## A target mean nearest-neighbour distance among crystals of space group R3m

Among 14 crystals of space group R3m, we look for a mean nearest-neighbour distance of 1.824 Å within 0.020 Å, computing each candidate with PBE in VASP 6.6.1.

The candidates and their known mean atomic mass are:

\begin{tabular}{lr}
\hline
candidate & mean atomic mass (u) \\
\hline
FeAuSe2 & 103 \\
CdHgAsF & 102 \\
LaCuPCl & 67 \\
Ga3B2P5 & 39 \\
AgRuSO & 64 \\
Fe3AsO7 & 32 \\
Ga5As4P & 68 \\
Mg4CdTeS4 & 47 \\
Al2CS & 25 \\
MgZn2Cd2Te5 & 102 \\
BaHfO2F2 & 64 \\
In5P4N & 71 \\
FeAgSO & 53 \\
NbSiGeC & 51 \\
\hline
\end{tabular}

For crystals of space group R3m, earlier results link a higher mean atomic mass with a larger mean nearest-neighbour distance in most cases. The next choice relies on this. For NbSiGeC, the first candidate, we obtain a mean nearest-neighbour distance of 2.067 Å. The result lies above the target. We move to a lower mean atomic mass and choose Fe3AsO7 (32 u), which yields 1.830 Å. With its value inside the tolerance around the target of 1.824 Å, this crystal completes the search after two runs.